The aim here is a mean nearest-neighbour distance of 2.7062 Å for W2Te3Se (single layer), accurate to 0.0010 Å, and the setting to vary is the biaxial strain in its plane. All runs use PBEsol in CP2K 2026.2. We should keep in mind that runs can only be made at the following settings: -0.75, 0, +0.75 and +1.5 %.

Starting at 0 %, we find 2.6925 Å. The value so far is too low. Since stretching a crystal usually moves its atoms apart, the next setting should lie on the side this indicates, and so we take +0.75 %, which gives 2.6993 Å. Treating the last two runs as lying on a straight line, the target falls at about +1.51 %. At +1.5 %, the nearest available setting, we find 2.7065 Å. That settles it. At +1.5 %, the result of 2.7065 Å lies within the tolerance, after three runs.